Among 10 elemental crystals, the one with an elastic constant C12 of 41 GPa, within 5 GPa, is sought. The elastic constant C12 is calculated for one candidate at a time with PBE in VASP.

For each candidate, the volume per atom has been obtained in earlier calculations. These values are collected in the table below.

```
candidate  structure  volume per atom (Å³)
C           P6_3/mmc                  5.71
Au               fcc                 17.95
Sr               fcc                 54.85
Cr               bcc                 11.39
Sb             Pm-3m                 30.25
Te            P3_121                 35.06
Cd              R-3m                 23.64
Ca               bcc                 42.11
Sn           diamond                 36.84
Ti            P6/mmm                 17.06
```

For elemental crystals, a larger volume per atom has been found in earlier results to go mostly with a lower elastic constant C12, and the selection was guided accordingly.

For C, the first candidate, the elastic constant C12 is calculated to be 97 GPa.

A crystal with a larger volume per atom is required because the result lies above the target. Cd, with a volume per atom of 23.64 Å³, is calculated next and gives 40 GPa.

This crystal is thus the one sought, and no further candidates were calculated. In total, two runs were made.